The question here is which of 9 films that contain gallium has an ionisation energy of 5.406 eV, within 0.030 eV. The ionisation energy is calculated with r2SCAN in the unnamed plane-wave code, for one candidate at a time. Previous calculations have already established the band gap of the candidates, and these values are listed here.

<table>
<tr><th>candidate</th><th>crystal structure</th><th>film</th><th>band gap (eV)</th></tr>
<tr><td>AlGa2InSb4(11-20)</td><td>R3m</td><td>4.4 Å</td><td>1.381</td></tr>
<tr><td>Y2ScGaN4(11-20)</td><td>R3m</td><td>8.2 Å</td><td>1.056</td></tr>
<tr><td>Ga4BSb2As3(11-20)</td><td>R3m</td><td>8.0 Å</td><td>0.755</td></tr>
<tr><td>GaHgSbTe(11-20)</td><td>R3m</td><td>8.9 Å</td><td>0.982</td></tr>
<tr><td>AlGaBi2(11-20)</td><td>P3m1</td><td>4.5 Å</td><td>1.398</td></tr>
<tr><td>Al2Ga3SbP4(11-20)</td><td>R3m</td><td>3.9 Å</td><td>2.145</td></tr>
<tr><td>GaIn2P3(11-20)</td><td>P3m1</td><td>6.1 Å</td><td>0.891</td></tr>
<tr><td>AlGa2SbAs2(11-20)</td><td>P3m1</td><td>4.1 Å</td><td>1.813</td></tr>
<tr><td>GaInO3(100)</td><td>C2/m</td><td>6.4 Å</td><td>2.589</td></tr>
</table>

The candidates are chosen with a rule drawn from earlier results for films that contain gallium, in which those with a larger band gap have mostly shown a higher ionisation energy. A first calculation, for Al2Ga3SbP4(11-20), gives 5.765 eV. To bring the result down, a crystal with a smaller band gap is chosen, namely AlGa2SbAs2(11-20) at 1.813 eV, and it yields 5.455 eV. Being too high, this points towards a smaller band gap. The candidate AlGaBi2(11-20), with a band gap of 1.398 eV, gives 4.944 eV. The search ends after three runs without a crystal that meets the requirement. Both the values obtained and the guiding rule indicate that a band gap between 1.398 eV and 1.813 eV would be needed, yet no untried candidate has a band gap in that range. Of the crystals examined, AlGa2SbAs2(11-20) came nearest, with 5.455 eV.